At which strain along [0001] under uniaxial stress does the transverse strain of NiO2 (CdI2 type) reach -0.096 %, within 0.010 %? Calculations with r2SCAN+D3(BJ) in the unnamed plane-wave code answer this. The choice is limited to -3, -1.5, +1.5 and +3 %, since runs are possible only there.

The first result, at -3 %, is 0.146 %. So far the result is too high, and a crystal that is stretched in one direction usually shrinks across it. The search therefore continues with +1.5 %, giving -0.052 %. The last two runs, joined by a straight line, point to about +2.5 %. At +3 %, the nearest available setting, the value is -0.090 %. The search therefore ends, since the result is within the tolerance.